### GaP (zinc blende): biaxial strain in the (001) plane required for a specified band gap

For GaP (zinc blende), the biaxial strain in the (001) plane is varied until the band gap reaches 1.374 eV within 0.020 eV. All runs use PBE+D3 in GPAW. Calculations can be performed at 0, +0.8, +1.6 and +2.4 % only.

Starting at 0 %, the run returns 1.618 eV. With the first run at an end of the range and its value too high, only one direction is left to explore. The workflow continues with +0.8 %: 1.491 eV. Drawing a straight line through the last two results puts the target near +1.54 %. The next run uses +1.6 % and gives 1.367 eV. The result matches the target 1.374 eV within the tolerance, so no further runs are needed.